## Search among gallium-doped crystals by substitution energy

Calculations with r2SCAN in VASP are made, candidate by candidate, to find which of 10 gallium-doped crystals reaches a substitution energy of 6.071 eV within 0.200 eV. For each candidate, the distance to the site's neighbours has been obtained in earlier calculations. The values are as follows.

```
candidate  crystal structure                      defect  mean distance to neighbours (Å)
SnGeSiC               P6_3mc  Ga-doped, cell of 32 atoms                            2.396
VB2                   P6/mmm  Ga-doped, cell of 24 atoms                            1.931
CaSi2                   R-3m  Ga-doped, cell of 48 atoms                            2.483
MgCdC2O6                 R-3  Ga-doped, cell of 40 atoms                            1.995
AlInSbAs                 R3m  Ga-doped, cell of 28 atoms                            2.603
Hf5Si3              P6_3/mcm  Ga-doped, cell of 32 atoms                            2.900
LiNbO3                   R3c  Ga-doped, cell of 40 atoms                            1.978
Nb2AlC              P6_3/mmc  Ga-doped, cell of 32 atoms                            2.981
Mg2TiGeO6                 R3  Ga-doped, cell of 40 atoms                            1.998
Si7Ge6C                   R3  Ga-doped, cell of 28 atoms                            2.406
```

Earlier results for gallium-doped crystals show that those with a larger distance to the site's neighbours mostly have a lower substitution energy. For gallium-doped crystals, this is used to guide the choice.

For Ga-doped Nb2AlC, the first candidate, a substitution energy of 0.022 eV is obtained. As the last value lies below the target, Ga-doped Mg2TiGeO6, with a smaller distance to the site's neighbours of 1.998 Å, follows. It yields 1.914 eV. A smaller distance to the site's neighbours is sought because the last value is too low. The candidate Ga-doped LiNbO3 (1.978 Å) is taken and gives 8.130 eV. As the last value lies above the target, Ga-doped MgCdC2O6, with a larger distance to the site's neighbours of 1.995 Å, follows. It yields 5.173 eV. The search is closed without a match. A distance to the site's neighbours between 1.978 Å and 1.995 Å is called for by the results and the search rule, but none of the untried candidates lies in that interval. The nearest value was found for Ga-doped MgCdC2O6 (5.173 eV).